Our question is which of 12 crystals that contain tin has a band gap equal to 1.3 eV, within a tolerance of 0.2 eV. We answer it by calculating one candidate at a time, with MGGAC in VASP 6.6.1. Before these calculations were made, the structures were relaxed with r2SCAN. To guide the search we use the mean atomic mass, which is known for each candidate and shown in the following table.

| candidate | structure | mean atomic mass (u) |
|---|---|---|
| SnO2 | rutile | 50.24 |
| Cr3Sn | P6_3/mmc | 68.67 |
| PtSnS4 | P2/m | 73.67 |
| Mg2GeSnSe6 | R3 | 71.38 |
| Mg2GeSnO6 | R3 | 33.59 |
| Ge3Sn2C | P3m1 | 77.89 |
| HfSnPb2O6 | P4/mmm | 80.76 |
| AlCu6Sn | P-6m2 | 65.87 |
| PtSnSe4 | P2/m | 104.95 |
| Mg2SnO4 | Pbam | 33.05 |
| Cd2SnO4 | Pbam | 58.22 |
| PtSnO4 | P2/m | 62.96 |

To choose among the candidates, we can draw on earlier results for crystals that contain tin. In these, crystals with a higher mean atomic mass mostly have a smaller band gap.

A first calculation is made for Mg2GeSnO6. The result is 4.5 eV. The result exceeds the target. Following the rule of thumb, we move to a higher mean atomic mass and calculate Mg2GeSnSe6, whose mean atomic mass is 71.38 u. The result is 1.0 eV. If we draw a straight line through the last two results, we expect the target near a mean atomic mass of 68.14 u. The closest remaining crystal is Cr3Sn (68.67 u), which yields 0.0 eV. Here the rule of thumb fails: the result for Cr3Sn is further from the target. The mean atomic mass is a useful guide, but not a complete one. We are below the target, so we look for a lower mean atomic mass. The choice falls on SnO2, with 50.24 u, which gives 2.2 eV. Assuming a straight line through the two most recent points, the target should correspond to a mean atomic mass of about 57.78 u. We therefore calculate Cd2SnO4, whose mean atomic mass of 58.22 u is closest, and obtain 1.4 eV. Its value matches the target of 1.3 eV within the tolerance, so this crystal is the one we sought.